Calculations with VASP at the PBE level are used to find the biaxial strain in the (001) plane at which Ge (diamond) has a density of 5.05 g/cm³ ± 0.01 g/cm³. Runs exist for -1, -0.5, 0, +0.5 and +1 % only. Other settings are not covered.

Starting value: 4.96 g/cm³ at +0.5 %. The current value is too low. Since stretching a crystal usually lowers its density, the next setting is 0 %, which gives 4.99 g/cm³. A linear estimate based on the last two runs gives -1.00 %. The closest available setting is -1 %. It yields 5.05 g/cm³. That lies within the tolerance, so no further runs are made.